### Searching crystals of space group Imma for a wanted formation energy

Our task is to find, among 12 crystals of space group Imma, a crystal whose formation energy is −2.17 eV/atom, within 0.08 eV/atom. We use PBE in CP2K 2026.2 and calculate one candidate after another. For every candidate, the mean atomic mass is known in advance:

| candidate | mean atomic mass (u) |
|---|---|
| SrHfO3 | 62.82 |
| HfVMn | 94.79 |
| TaNbC2 | 74.47 |
| ZrTiSe4 | 75.83 |
| Mg2SnO4 | 33.05 |
| LaAlRu | 88.99 |
| SrSnSe2 | 91.07 |
| TiTaMo | 108.26 |
| NbMo | 94.43 |
| BaZrPb2O7 | 68.63 |
| Si5Ge2 | 40.81 |
| ScHfAlGa | 80.04 |

Earlier results tell us something useful about crystals of space group Imma: when the mean atomic mass is higher, the formation energy is mostly higher as well. This guides which candidate we pick.

First we calculate LaAlRu and get a formation energy of −0.38 eV/atom. The value is above the target. We move to a lower mean atomic mass and pick Si5Ge2, with 40.81 u, which gives 0.01 eV/atom. The value for Si5Ge2 went the wrong way, even though its mean atomic mass suggested otherwise. So the mean atomic mass is not all that counts, and we continue. To bring the value down, we go to a crystal with a lower mean atomic mass: Mg2SnO4, at 33.05 u. This gives −2.15 eV/atom. This crystal matches the target of −2.17 eV/atom, so we are done after three runs.